Among 9 point defects in crystals that contain arsenic, we look for one with a change in volume per atom of 5.76 %, to within 0.20 %. Candidates are calculated one after another with PBE in VASP.

From earlier calculations, the candidates have the following distances to the site's neighbours:

| candidate | crystal structure | defect | mean distance to neighbours (Å) |
|---|---|---|---|
| Mn2As | P4/nmm | Si-doped, cell of 24 atoms | 2.437 |
| Al4B4Sb5As3 | P3m1 | Se-doped, cell of 48 atoms | 2.678 |
| AlGaBAs3 | P3m1 | Zn-doped, cell of 36 atoms | 2.403 |
| Ba4MgZnAs4 | I222 | 12.5% Cs | 3.602 |
| Ga2In2SbAs3 | R3m | 25% Sn | 2.767 |
| Al3GaAsP3 | Pmm2 | Hg-doped, cell of 32 atoms | 2.550 |
| Ga3SbAs2 | P3m1 | 16.7% Sn | 2.830 |
| Al3Ga3As5P | P3m1 | 20% Sn | 2.703 |
| Li2Fe2AsP | P4mm | O-doped, cell of 24 atoms | 1.953 |

The choice of candidate rests on a trend from earlier results for point defects in crystals that contain arsenic. Those with a larger distance to the site's neighbours mostly show a larger change in volume per atom.

1. Starting with Al3Ga3As5P with 20% Sn, the change in volume per atom comes out as 4.02 %.
2. The result is too low. With a larger distance to the site's neighbours of 2.830 Å, Ga3SbAs2 with 16.7% Sn is next and gives 5.65 %.

That meets the tolerance. The search ends here after two runs.